In this example, the question is at which pressure the density of Ca3H2I4 (I4/mmm) reaches 3.254 g/cm³, within 0.040 g/cm³. To answer it, we run calculations with r2SCAN in VASP. Before you choose, check which settings are available. The calculations exist only for 0, 1.5, 3 and 6 GPa.

At 0 GPa, the first run comes out at 2.971 g/cm³. So far the value is too low. Since pressure raises the density, the next setting should lie on the side this points to, so we try 3 GPa. It gives 3.445 g/cm³.

A straight line through the last two runs reaches the target at about 1.8 GPa. The nearest available setting is 1.5 GPa, which gives 3.234 g/cm³. We are now within the tolerance, which ends the search after three runs.